The strain along [0001] under uniaxial stress that gives Al3AsP2 (P3m1) a chosen band gap

Runs with PBE in FLEUR MaX-R8.1 search for the strain along [0001] under uniaxial stress that brings the band gap of Al3AsP2 (P3m1) to 1.29 eV, within 0.01 eV. These calculations used structures already relaxed with PBEsol. The available settings are -1.5, -0.75, 0, +0.75 and +1.5 %, and nothing in between can be run.

A first calculation at −0.75 % returns 1.37 eV.

Too high so far. With a single point the direction is unknown, so +0.75 % is tried next, giving 1.32 eV.

By a linear estimate, the target lies near +1.65 %. The next run uses the nearest setting, +1.5 %, and returns 1.29 eV.

Close enough to 1.29 eV. The search stops after three runs.

For reference, the runs in the order they were carried out:

\begin{tabular}{lr}
\hline
strain (\%) & band gap (eV) \\
\hline
-0.75 & 1.37 \\
0.75 & 1.32 \\
1.5 & 1.29 \\
\hline
\end{tabular}